The question is at which pressure the mean nearest-neighbour distance of InTe (rock salt) reaches 2.9500 Å, within 0.0040 Å. I answered it with LDA calculations in GPAW 26.7.0. Calculations can only be done at 0, 1.5, 3 and 6 GPa.

The first run is at 0 GPa and gives 3.0389 Å.
So far the value is too high. The next setting follows from the fact that pressure usually brings the atoms closer together, which points to 1.5 GPa. Its result is 3.0130 Å.
A linear estimate from the last two points puts the target near 5.1 GPa. The closest setting that can be run is 6 GPa, and it gives 2.9513 Å.
This is close enough to 2.9500 Å, and the search ends after three runs.